Problem: at which thickness of a film with (001) faces does the density of states near the Fermi level of TaSi2 (Fddd) reach 0.88 states/eV per atom, to within 0.02 states/eV per atom? We answer this with PBE calculations in Quantum ESPRESSO 7.5. Keep in mind that calculations are available only at 6.5, 8.7, 10.8 and 13 Å, so the answer has to be one of these settings.

The first run, at 6.5 Å, gives 0.94 states/eV per atom.

Result of the first run, at an extreme setting: too high. Settings on one side are therefore excluded, and 8.7 Å is run next. It gives 0.88 states/eV per atom. That is close enough to the target of 0.88 states/eV per atom, and the search ends after two runs.